# Picking a crystal by maximum zone-centre phonon frequency without LO shift among crystals of four elements

Which of 11 crystals of four elements has a maximum zone-centre phonon frequency without LO shift of 722.89 cm⁻¹, within 20.00 cm⁻¹? The maximum zone-centre phonon frequency without LO shift is calculated with SevenNet-l3i5 in SevenNet, one candidate at a time. Known from earlier calculations, the bulk modulus of each candidate is given in the following table.

```
candidate,structure,bulk modulus (GPa)
CaZrPd2Sn2,R3m,78
CaZn4CdO6,Cm,108
TiIrRu2Si4,Pm,193
Mg3CdNi2Te6,Pm,37
HfZn2SiO6,R3,134
Zn2CdHg3Te6,P3m1,36
Mg2Cd2SeS3,Cm,50
Si5Ge2SnC4,Cm,106
ZnCdCu2O4,P4/mmm,159
NiIr3Si3Ge,Pm,163
NbIr2RuO8,Imm2,234
```

To pick the next candidate, we use a trend seen in earlier results for crystals of four elements: a higher bulk modulus mostly comes with a higher maximum zone-centre phonon frequency without LO shift.

We start with Zn2CdHg3Te6. Its maximum zone-centre phonon frequency without LO shift comes out as 154.08 cm⁻¹. The result is too low, so the search moves to a higher bulk modulus. For NbIr2RuO8, with 234 GPa, the value is 721.18 cm⁻¹. This crystal matches the target of 722.89 cm⁻¹ within the tolerance, so it is the one we were looking for.